I want the biaxial strain in the (110) plane at which CuRh2Se4 (spinel) has a mean nearest-neighbour distance of 2.405 Å, to within 0.001 Å. To find it, I run PBEsol calculations in VASP. For the calculations, I am limited to -1, -0.5, 0, +0.5 and +1 %.

Starting at −1 %, I get 2.395 Å. With the value too low, I use the fact that stretching a crystal usually moves its atoms apart and pick −0.5 % next. This gives 2.399 Å. The direction was right, the step too small, so I try +0.5 % further on, which gives 2.406 Å. With this I have met the target of 2.405 Å after three runs.

Here is the full list of runs, kept in the order I ran them.

```
strain (%)	mean nearest-neighbour distance (Å)
-1	2.395
-0.5	2.399
0.5	2.406
```